Looking for a target change in volume per atom among point defects in crystals that contain oxygen

Which of these 12 point defects in crystals that contain oxygen reaches a change in volume per atom of -1.65 % (within 0.10 %)? We check one candidate after another with PBEsol calculations in VASP 6.6.1.

From previous calculations, we already know the distance to the site's neighbours of every candidate. They are listed below.

```
candidate   crystal structure                      defect  mean distance to neighbours (Å)
RuWO5                    Amm2                       10% N                            1.847
BaSrZrHfO6             P4/mmm  Sb-doped, cell of 40 atoms                            2.104
Mn3WO6                    R-3  Mo-doped, cell of 40 atoms                            1.947
MgCd3O4                 P-43m                     8.33% Y                            2.142
SnSiO4                 C222_1   N-doped, cell of 24 atoms                            1.765
AlInO3                    R32  Si-doped, cell of 40 atoms                            1.836
MgZn2O3                  P3m1  Cu-doped, cell of 36 atoms                            1.979
Mg3Ti2O7               Cmc2_1                     12.5% V                            1.931
Ti3NbO8                  Pmm2  Bi-doped, cell of 24 atoms                            2.246
WMoO6                    P4mm                     4.17% N                            1.803
Si2GeSnO8                Immm  Ta-doped, cell of 48 atoms                            1.988
MgZnO2                   C2/m   H-doped, cell of 36 atoms                            2.224
```

In earlier results for point defects in crystals that contain oxygen, the crystals with a larger change in volume per atom were mostly the ones with a larger distance to the site's neighbours, so we use the distance to the site's neighbours to guide the search.

The first candidate, Mg3Ti2O7 with 12.5% V, gives -0.45 %. To bring the value down, we choose a crystal with a smaller distance to the site's neighbours, namely Si-doped AlInO3 (1.836 Å). The result is -1.67 %. This crystal meets the target of -1.65 % within the tolerance, and the search ends.